### The electron affinity across films that contain indium and how to locate a target value

Using VASP with HSE06, we calculate the electron affinity of one candidate at a time until one of the 10 films that contain indium comes within 0.07 eV of 4.55 eV. The structures used here had already been relaxed with another method, PBE.

The following table gives the band gap for each candidate, as obtained in earlier calculations.

| candidate | crystal structure | film | band gap (eV) |
|---|---|---|---|
| LaInCu2O4(010) | C2/m | 9.1 Å | 2.5 |
| Ga2InSbAs2(11-20) | P3m1 | 4.3 Å | 1.9 |
| Sc4AlInN6(010) | Cmmm | 20.2 Å | 1.5 |
| In4BiSbP2(11-20) | – | 9 Å, Bi at the surface | 1.4 |
| YScInN3(110) | I4mm | 9.5 Å | 1.6 |
| Al2InSb2As(11-20) | P3m1 | 6.6 Å | 0.8 |
| GaIn2As3(11-20) | P3m1 | 8.6 Å | 1.5 |
| Sc2InN3(10-10) | P-3m1 | 11.3 Å | 0.9 |
| In2PN(11-20) | P3m1 | 7.8 Å | 1.2 |
| Sc3Al2InN6(11-20) | – | 9 Å, In at the surface | 1.4 |

The search is guided by a trend seen in earlier results for films that contain indium, where a larger band gap mostly goes with a smaller electron affinity.

Our first calculation is for In4BiSbP2(11-20), with a result of 3.58 eV. To bring the result up, we pick a crystal with a smaller band gap, namely Al2InSb2As(11-20) at 0.8 eV. The calculation gives 4.58 eV. This result agrees with 4.55 eV within the tolerance, and the search ends with this crystal after two runs.